The biaxial strain in the (001) plane at which NiS (rock salt) reaches a desired in-plane stress

To find where the in-plane stress of NiS (rock salt) comes to 1.83 GPa, within 0.30 GPa, we vary the biaxial strain in the (001) plane and calculate each setting with PBEsol in GPAW. We can compute the crystal only at -1, -0.5, +0.5 and +1 %.

Starting at -0.5 %, we get -1.75 GPa.

The current value is too low. It is known that more stretching needs more tensile stress, so the search shifts to +0.5 % and finds 1.64 GPa. That is within the tolerance, so the search stops here.